Finding the share of Al replaced by In that gives Al (fcc) a chosen lattice parameter a

Task: find the share of Al replaced by In at which Al (fcc) has a lattice parameter a of 4.06 Å, give or take 0.04 Å. Each run uses PBE in VASP. Only a fixed set of settings is allowed: 0, 25, 75 and 100 %.

The first run is at 25 %. It gives 4.25 Å. That is too high. A second point is needed to see the trend. At 100 % the value is 4.80 Å. This is worse, not better. So we switch to the other side, at 0 %. There the value is 4.04 Å. The target is met, so the search finishes. If the runs are interpolated, exactly 4.06 Å falls at about 2.4 %.